### Finding a specified density among crystals of space group Cm

Among 11 crystals of space group Cm, we seek one whose density equals 8.766 g/cm³ within 0.100 g/cm³. The density is computed with PBEsol in VASP 6.6.1, for a single candidate per run.

Each candidate is listed below with its mean atomic mass, which is known in advance.

| candidate | mean atomic mass (u) |
|---|---|
| Ca2Si2AsP2Br3 | 51.29 |
| KPH2SeO3 | 24.88 |
| Cd2TeSe | 107.85 |
| Al3Ga3Sb2N4 | 49.14 |
| YSc2InN4 | 43.71 |
| AlGa3In2N6 | 45.82 |
| Si2Pb5C3 | 112.82 |
| Sc5AlGaN7 | 29.97 |
| YSc2GaN4 | 38.07 |
| Al3GaIn2SbAs5 | 73.06 |
| Na2BrClO6 | 25.73 |

Earlier results for crystals of space group Cm show that those with a higher mean atomic mass mostly have a higher density. This guides the choice of the next candidate.

For Al3GaIn2SbAs5, the first candidate, the density is 4.755 g/cm³. The value falls short of the target. A candidate with a higher mean atomic mass is Si2Pb5C3 (112.82 u), and its result is 8.779 g/cm³. Hence this crystal is the one we set out to find, and the search ends.